## A chosen minimum direct gap sought among crystals of space group I-42m that contain oxygen

Which of 8 crystals of space group I-42m that contain oxygen has a minimum direct gap of 5.173 eV within 0.070 eV? Minimum direct gap is calculated one candidate at a time with HSE06 in VASP. Geometries come from a relaxation with PBE.

Candidates and their known mean atomic mass:

| candidate | mean atomic mass (u) |
|---|---|
| Zr2HfSnO8 | 51 |
| Zr2TiSnO8 | 40 |
| NaLaTi2O6 | 35 |
| Zr3TiO8 | 37 |
| Zr2HfTiO8 | 45 |
| LiLaTi2O6 | 34 |
| InAgSi2O6 | 37 |
| Zr2GeSnO8 | 42 |

The search is guided by earlier results for crystals of space group I-42m that contain oxygen: where the mean atomic mass is higher, the minimum direct gap is mostly larger as well.

1. Starting with Zr2TiSnO8: minimum direct gap 3.647 eV.
2. Since the result falls short, the next pick has a higher mean atomic mass: Zr2HfSnO8 at 51 u, yielding 5.354 eV.
3. The result is too high, which points to a lower mean atomic mass. The next candidate is therefore Zr2HfTiO8, with a mean atomic mass of 45 u, and it gives 5.179 eV.

This crystal is the one looked for, and the search ends here.